This section describes how I searched for the strain along [0001] under uniaxial stress at which the mean nearest-neighbour distance of MnS (R-3m) equals 2.568 Å within 0.001 Å, with calculations at the PBE level in GPAW 26.7.0. Only -0.8, 0, +0.8 and +1.6 % can be used as settings.

I started at 0 %, which gives 2.566 Å.
At this point the result was too low. It is known that stretching a crystal usually moves its atoms apart, so the next run used +0.8 % and gave 2.568 Å.
The value is within the tolerance, so the search was complete after two runs.